Among 14 crystals of space group Cmc2_1, one with a band gap of 6.83 eV, within 0.20 eV, was sought. The band gap was calculated for one candidate at a time with VASP at the G0W0@PBE level. All structures had been relaxed previously, using PBEsol.

The table below gives the previously known mean atomic mass of each candidate.

```
candidate  mean atomic mass (u)
YAl2N3                    30.82
Na2SiO3                   20.34
NaSi2N3                   20.20
Al3As2P                   43.63
Si2N2O                    20.04
Al2O3                     20.39
Si2SnC3                   35.15
HfSi2C3                   45.12
B3P2N                     18.06
LiSi2N3                   17.52
Ga2O3                     37.49
RbKS3                     44.15
Sc2AlN3                   26.49
Li2SiO3                   14.99
```

Since, for crystals of space group Cmc2_1, a higher mean atomic mass has mostly been accompanied by a smaller band gap in earlier results, candidates are chosen with this in view.

A first calculation for Ga2O3 gave 4.69 eV. The value falls short of the target. Accordingly, Sc2AlN3, whose mean atomic mass is lower at 26.49 u, was calculated next and yielded 1.99 eV. Against expectation, the value for Sc2AlN3 lies further from the target. Evidently the mean atomic mass does not determine the outcome alone. The search was continued. Since the last result was too low, a candidate with a lower mean atomic mass was taken. For Li2SiO3 (14.99 u), 8.14 eV was obtained. Drawing a straight line through the previous two results pointed to a mean atomic mass of about 17.44 u. Among those left, LiSi2N3 (17.52 u) was closest. Its result was 6.74 eV. This crystal is therefore the one that was sought, and the search is ended.